Sequential PBE calculations in VASP 6.6.1 are used to identify, among 12 crystals of space group P4/mmm, a crystal with a static permittivity of 19.77 within 0.40.

For each candidate, the minimum direct gap is available from earlier calculations and is given in the table below.

| candidate | minimum direct gap (eV) |
|---|---|
| Li5CuSO2 | 2.40 |
| Ca6SbPCl6 | 1.76 |
| LiMg6GaO8 | 2.90 |
| SrCaF4 | 6.80 |
| Ag2BrCl | 2.71 |
| Ba3ZrSn2O9 | 1.55 |
| CsRbF2 | 5.17 |
| Rb2IBr | 3.42 |
| CaMgF4 | 6.24 |
| MgZnO2 | 2.60 |
| Cs2BrCl | 4.45 |
| SrCdF4 | 4.06 |

For crystals of space group P4/mmm, a lower static permittivity is mostly found together with a larger minimum direct gap, according to earlier results. Candidates are chosen accordingly. The first calculation, for CaMgF4, yields 14.42. The last value lies below the target. Moving to a smaller minimum direct gap, CsRbF2 (5.17 eV) is calculated, and 10.81 is obtained. The result for CsRbF2 moved away from the target, contrary to the rule of thumb, indicating that minimum direct gap is not the only factor. To bring the value up, the next crystal needed a smaller minimum direct gap. I took Ag2BrCl, with 2.71 eV, and the result was 19.92. The crystal therefore matches the target of 19.77 within tolerance, after three runs.